### Which of the crystals of space group R3m meets a target Debye temperature?

Which of 12 crystals of space group R3m has a Debye temperature of 441.5 K, within 20.0 K? To answer this, the Debye temperature is calculated candidate by candidate at the PBEsol level using VASP 6.6.1.

For each candidate, the mean nearest-neighbour distance is already available from earlier calculations and is reported below.

| candidate | mean nearest-neighbour distance (Å) |
|---|---|
| Al3InP4 | 2.383 |
| ZrNbC | 2.204 |
| Ge2SnN4 | 1.981 |
| InBSbN | 1.887 |
| Mg2Zn3SeS4 | 2.362 |
| Cd4HgS5 | 2.529 |
| AlHgAsSe | 2.464 |
| GaAl3As4 | 2.457 |
| ZrSiGe4N8 | 1.932 |
| Ga2PN | 2.064 |
| Ge4TeSe3 | 2.677 |
| GaAlN2 | 1.905 |

In the case of crystals of space group R3m, earlier work shows that a larger mean nearest-neighbour distance is largely associated with a lower Debye temperature, and the search is steered accordingly.

For the first candidate, GaAl3As4, the calculated Debye temperature is 366.2 K. With the value too low, a smaller mean nearest-neighbour distance is sought, and Mg2Zn3SeS4 (2.362 Å) is selected. It returns 317.3 K. Mg2Zn3SeS4 does not follow the expected trend, as its result lies further from the target. Evidently the mean nearest-neighbour distance is not decisive on its own, and further candidates are calculated. Since the result lies below the target, the next candidate should have a smaller mean nearest-neighbour distance. The choice is ZrNbC (2.204 Å), giving 333.1 K. The result is below the target, so Ga2PN, with a smaller mean nearest-neighbour distance of 2.064 Å, is calculated next and gives 451.8 K. Agreement with 441.5 K is achieved within the tolerance, identifying this crystal as the one sought.